**Which of the films that contain zinc has the wanted surface energy**

The search covers 9 films that contain zinc for a surface energy of 0.57 J/m², within 0.02 J/m². Each candidate is run separately with r2SCAN in VASP.

Each candidate's mean nearest-neighbour distance, taken from earlier calculations:

```
candidate          crystal structure    film  mean nearest-neighbour distance (Å)
Mg3ZnCd2Te6(010)                  Cm   6.8 Å                                 2.72
Zn2BeSeS2(010)                  Imm2  11.1 Å                                 2.19
Zn2CdSeS2(100)                 I-4m2   4.0 Å                                 2.32
MgZn3Cd2S6(10-10)               P31m  17.6 Å                                 2.36
CaZnF4(001)                   I4_1/a  11.0 Å                                 1.98
ZnSnSb2(110)                   I-42d   6.7 Å                                 2.68
ZnAlSbTe(11-20)                  R3m   4.3 Å                                 2.60
K2Zn6O7(110)                P4_2/mnm   7.7 Å                                 1.99
CaZn2P2(11-20)                 P-3m1   8.0 Å                                 2.47
```

For films that contain zinc, earlier results suggest that the surface energy is mostly lower where the mean nearest-neighbour distance is larger, so the choice follows the mean nearest-neighbour distance. First candidate: MgZn3Cd2S6(10-10), with a surface energy of 0.41 J/m². Since the result falls short of the target, the next candidate is chosen with a smaller mean nearest-neighbour distance. This is Zn2BeSeS2(010), with a mean nearest-neighbour distance of 2.19 Å, and its calculation yields 0.57 J/m². That matches the target of 0.57 J/m², so this is the crystal sought, found after two runs.